The question is at which share of Y replaced by Lu the lattice parameter c of YB2 (P6/mmm) reaches 3.772 Å, within 0.008 Å. Calculations with PBEsol in VASP answer it. No runs can be made at settings other than 0, 33.3, 66.7 and 100 %.

The first run is made at 0 %. It gives 3.821 Å. The first run used a setting at one end of the range. Its result was too high. Only settings on one side now remain. The next run uses 66.7 %. It gives 3.713 Å. Drawing a straight line through the last two runs puts the target at about 30 %. The run is made at 33.3 %, as close as possible. It gives 3.768 Å. This matches the target of 3.772 Å closely enough. The search ends.